Using PET-OMat-S+D3(BJ) in UPET, we calculated the bulk modulus of one candidate at a time, looking among 10 crystals that contain arsenic for a value of 35 GPa within 1 GPa. Each candidate's mean nearest-neighbour distance had been calculated earlier. The values were as follows.

| candidate | mean nearest-neighbour distance (Å) |
|---|---|
| Sb3AsTe4Se2 (R3m) | 2.908 |
| B4AsP3 (R3m) | 1.956 |
| GaAl3As4 (P-43m) | 2.455 |
| In4AsP2N (R3m) | 2.426 |
| AlGa4As3P2 (R3m) | 2.396 |
| GaIn4AsP4 (Cm) | 2.486 |
| Cd2GeSnAsP3 (P1) | 2.427 |
| Al2In5As6P (Imm2) | 2.562 |
| Bi3As5Te6 (Pm) | 2.799 |
| Al2GaSb2As (P3m1) | 2.557 |

For crystals that contain arsenic, earlier results indicated that a larger mean nearest-neighbour distance mostly went with a lower bulk modulus. We used this to choose among the candidates.

We began with Bi3As5Te6 and obtained 43 GPa.

The last value exceeded the target, so Sb3AsTe4Se2, with its larger mean nearest-neighbour distance of 2.908 Å, was calculated next, giving 35 GPa.

With 35 GPa, Sb3AsTe4Se2 met the target of 35 GPa, after two runs.